# Picking one of the crystals that contain tantalum by its density

Among 11 crystals that contain tantalum, find one with a density of 14.934 g/cm³ (tolerance 0.300 g/cm³). Calculations: PBEsol in the unnamed code, one candidate per run.

For all candidates the mean atomic mass is known already:

| candidate | structure | mean atomic mass (u) |
|---|---|---|
| Ti6Ta5NbAl12 | I4/mmm | 67.03 |
| LiTaO3 | P2_1/c | 47.18 |
| Ta3C2 | P-3m1 | 113.37 |
| TaW2Si3Ge3 | Cm | 94.53 |
| TiTaWC3 | Imm2 | 74.78 |
| Na2TaNbO6 | R3 | 41.58 |
| Ta2O5 | Cm | 63.13 |
| Ta2SiC | Pmm2 | 100.50 |
| TiTa5C6 | P-3m1 | 85.39 |
| HfTaN2 | P6_3/mmc | 96.86 |
| TiTaN2 | P-6m2 | 64.21 |

The choice uses a trend from earlier results for crystals that contain tantalum: where the mean atomic mass is higher, the density is mostly higher too.

I started with TaW2Si3Ge3. Its density comes out as 10.863 g/cm³. Too low. A higher mean atomic mass should help, so the next candidate is Ta2SiC, with a mean atomic mass of 100.50 u. It gives 11.772 g/cm³. As the value fell short of the target, Ta3C2, whose mean atomic mass is higher at 113.37 u, was calculated next and gave 14.922 g/cm³. This crystal fits, so the search stops.